For MgGeN2 (R3m), we search for the biaxial strain in the (0001) plane that gives a volume per atom of 12.07 Å³ within 0.04 Å³, calculating each setting with LDA in CP2K 2026.2. Keep in mind that calculations are available only at -2, -1, 0, +1 and +2 %, so the answer has to be one of these settings.

A first run at -2 % gives 11.31 Å³. So far the result is too low. Recall that stretching a crystal usually gives it more volume. Following that, we try 0 % next and obtain 11.69 Å³. The linear estimate through the last two runs is about +2.0 %. At +2 %, the nearest setting available, the result is 12.07 Å³. The result lies within the tolerance, and we are done.